Finding the pressure that gives MgZnSn2O4 (P4/nmm) the wanted mean nearest-neighbour distance

We want to find the pressure at which MgZnSn2O4 (P4/nmm) has a mean nearest-neighbour distance of 2.065 Å, within 0.001 Å. The runs are done with PBE+D3(BJ) in the unnamed code. Keep in mind that calculations are available only at 0, 1, 2, 3 and 4 GPa, so the answer has to be one of these settings.

Starting at 0 GPa, we find 2.068 Å.

So far the result is too high. Recall that pressure usually brings the atoms closer together. Following that, we try 1 GPa next and obtain 2.065 Å.

That is close enough to the target of 2.065 Å, and the search ends after two runs.